Problem: find the strain along [001] under uniaxial stress for which the mean nearest-neighbour distance of ZnInPt (Imma) is 2.7167 Å, within 0.0020 Å. Method: calculations with PET-OMat-S, carried out in UPET. Only the settings -2.4, -1.2, 0, +1.2 and +2.4 % are available for the runs, so the answer has to be one of these.

At 0 %, the first calculation gives 2.7398 Å.

The value so far is too high. Since stretching a crystal usually moves its atoms apart, the next setting to try is -1.2 %, which gives 2.7303 Å.

The linear estimate from the last two runs is about -2.9 %. The closest setting we can use is -2.4 %, and there the result is 2.7171 Å.

No more runs are needed, since this result is within the tolerance of the target.